# Searching crystals that contain molybdenum for a given formation energy

Among 10 crystals that contain molybdenum, I looked for one with a formation energy of −0.4458 eV/atom, within 0.0500 eV/atom, calculating one at a time with PBE in VASP 6.6.1. Here is the mean nearest-neighbour distance for each candidate, taken from earlier calculations:

```
candidate    structure  mean nearest-neighbour distance (Å)
MoTeO6          P4/mmm                               1.9014
CoIrMo6           Pm-3                               2.5165
WMoO6            Fm-3m                               1.9068
HfTiMoN3          Imm2                               2.1547
ZrHf2MoN4         P4mm                               2.1943
Ti2WMoSe2S2       P3m1                               2.4871
NbMoN2            P321                               2.0623
Cu3Mo            P-6m2                               2.5990
WMo5N6           P-3m1                               2.1767
W2MoN3            P3m1                               1.9966
```

Earlier results for crystals that contain molybdenum show that those with a larger mean nearest-neighbour distance mostly have a higher formation energy as well, so I used that to guide the choice. I started with Cu3Mo, which gave 0.2013 eV/atom. Too high, so I picked Ti2WMoSe2S2, whose mean nearest-neighbour distance of 2.4871 Å is smaller. Its result was −0.5860 eV/atom. Drawing a straight line through the last two points suggests a mean nearest-neighbour distance of roughly 2.5070 Å. The closest remaining candidate is CoIrMo6, at 2.5165 Å, which gave −0.0126 eV/atom. The search has come to an end without a match. Going by the results so far and the rule that guided the search, the crystal we want should have a mean nearest-neighbour distance between 2.4871 Å and 2.5165 Å, but none of the untried candidates falls in that range. The closest I got was Ti2WMoSe2S2, at −0.5860 eV/atom.